The task is to find the biaxial strain in the (100) plane at which Ta2O5 (Pmmn) has a band gap of 2.969 eV. A result within 0.020 eV counts. We use r2SCAN in the unnamed plane-wave code. The available settings are -1.6, 0, +0.8 and +1.6 %. No values in between can be computed here.

We begin with a run at 0 %. It returns 2.862 eV. Too low. We need a second point to see which way the value moves. At +0.8 % it is 2.965 eV. The result lies within the tolerance. The search is over after two runs.